**Search of gallium-doped crystals for a specified value of substitution energy**

This section describes a search among 16 gallium-doped crystals for one whose substitution energy equals 4.6 eV, within 0.1 eV. Each candidate is calculated individually with r2SCAN+D3(BJ) in the unnamed plane-wave code.

Values of the change in volume per atom from earlier calculations are available for each candidate and are shown in the table below.

```
candidate    crystal structure                      defect  change in volume (%)
Zn4BeTe2Se3               Imm2  Ga-doped, cell of 30 atoms                 1.316
ZnCu2SiS4               Pmn2_1  Ga-doped, cell of 32 atoms                 1.230
Nb2Sn2SeS7                P3m1  Ga-doped, cell of 36 atoms                 1.198
KHgAs                 P6_3/mmc  Ga-doped, cell of 24 atoms                -0.403
Cd2SiGeO6                   R3  Ga-doped, cell of 40 atoms                 1.566
TiNbAl6                   C2/m  Ga-doped, cell of 24 atoms                -0.225
Si3SnC4                  P-43m  Ga-doped, cell of 64 atoms                -0.804
Si2SnC3                     Cm  Ga-doped, cell of 24 atoms                 1.347
MgSnO2                      Pm  Ga-doped, cell of 24 atoms                -2.739
InSe                  P6_3/mmc  Ga-doped, cell of 32 atoms                -1.097
Sb2Te3                    R-3m  Ga-doped, cell of 35 atoms                -1.246
CdSiP2                   I-42d  Ga-doped, cell of 32 atoms                 0.814
Ti3In                 P6_3/mmc  Ga-doped, cell of 24 atoms                -1.612
TiTe2                CdI2 type  Ga-doped, cell of 27 atoms                 1.046
ZnIn2S4                 P6_3mc  Ga-doped, cell of 42 atoms                 1.015
In3Te4                    R-3m  Ga-doped, cell of 28 atoms                -1.089
```

Earlier results for gallium-doped crystals show that those with a larger change in volume per atom mostly have a higher substitution energy. This relation is used to guide the choice of candidates.

The first calculation is carried out for Ga-doped In3Te4 and yields a substitution energy of 0.4 eV.

Being below the target, this result points to a crystal with a larger change in volume per atom. Ga-doped Cd2SiGeO6, whose change in volume per atom is 1.566 %, gives 4.6 eV.

This crystal meets the criterion, and no further candidates need to be examined.